KF (rock salt): setting the mean nearest-neighbour distance by pressure

The aim is to find the pressure at which the mean nearest-neighbour distance of KF (rock salt) reaches 2.4405 Å, to within 0.0100 Å. Calculations with PET-OMAD-S in UPET are used for this. Only the following settings can be calculated: 0, 5, 10 and 15 GPa.

The first run, at 0 GPa, gives 2.6546 Å.

Because pressure usually brings the atoms closer together, a value that is too high points towards 10 GPa. That setting yields 2.4891 Å.

By a linear estimate the target lies at about 12.9 GPa. The nearest setting is 15 GPa, and it returns 2.4432 Å.

That is close enough to 2.4405 Å, and the search finishes here.